Finding the strain along [110] under uniaxial stress that sets the minimum direct gap of BaTiO3 (cubic perovskite)

The task is to find the strain along [110] under uniaxial stress at which BaTiO3 (cubic perovskite) has a minimum direct gap of 3.13 eV, within 0.01 eV. Each trial is a G0W0@PBE calculation in VASP 6.6.1. All geometries were taken from earlier relaxations with PBE. It should be borne in mind that the computations are limited to -2.4, -1.6, -0.8 and 0 %.

The opening run is made at 0 %, and it returns 3.17 eV. The opening run, at an extreme setting, gave too high a value. That leaves settings on a single side. Next is −0.8 %, with a result of 3.13 eV. The target is reached at −0.8 %, where the value is 3.13 eV, after two runs.